At which biaxial strain in the (010) plane does the mean nearest-neighbour distance of TaAs2 (C2/m) reach 2.589 Å, within 0.002 Å? Calculations with PET-OMAD-S+D3(BJ) in UPET answer this. Calculations can be done at -0.8, 0, +0.8 and +1.6 % and at no other setting.

The first value, obtained at 0 %, is 2.568 Å. It is known that stretching a crystal usually moves its atoms apart. With the current value too low, the search continues at +1.6 %, which yields 2.589 Å. This is within the tolerance, and the search ends.